Searching crystals of three elements for a chosen effective electron mass

Using r2SCAN in VASP 6.6.1, we calculate the effective electron mass of 14 crystals of three elements one at a time until one reaches 0.711 mₑ, within 0.040 mₑ. PBEsol supplies the relaxed structures on which these calculations rest. From earlier calculations, each candidate has the following minimum direct gap:

| candidate | structure | minimum direct gap (eV) |
|---|---|---|
| Mg3Te2Se | Imm2 | 2.854 |
| ZnIn2Se4 | Aem2 | 1.389 |
| VAlC2 | R3m | 1.623 |
| NbInO4 | Cmmm | 2.524 |
| CaZn2As2 | P-3m1 | 0.913 |
| La4Y2O9 | C2/m | 4.393 |
| ZrGeO4 | P-4m2 | 1.595 |
| ScInO3 | R-3 | 3.720 |
| GaInP2 | R3m | 1.125 |
| HfGeO4 | F-43m | 5.122 |
| AlGaO3 | R-3c | 3.756 |
| ZnHgS2 | P3m1 | 0.875 |
| Mg3Hf2O7 | Cmc2_1 | 5.320 |
| LaLu3O6 | P3m1 | 4.539 |

Earlier results for crystals of three elements show that those with a larger minimum direct gap mostly have a larger effective electron mass. We use this to guide the choice.

First we calculate LaLu3O6, which gives an effective electron mass of 1.693 mₑ.

That is too high, so we turn to a crystal with a smaller minimum direct gap: GaInP2, with 1.125 eV. It gives 0.115 mₑ.

We fit a straight line to the last two results and read off a minimum direct gap of about 2.414 eV. Next is NbInO4, whose minimum direct gap of 2.524 eV is closest. It gives 0.691 mₑ.

The result lies within the tolerance of the target, which makes this the crystal we seek.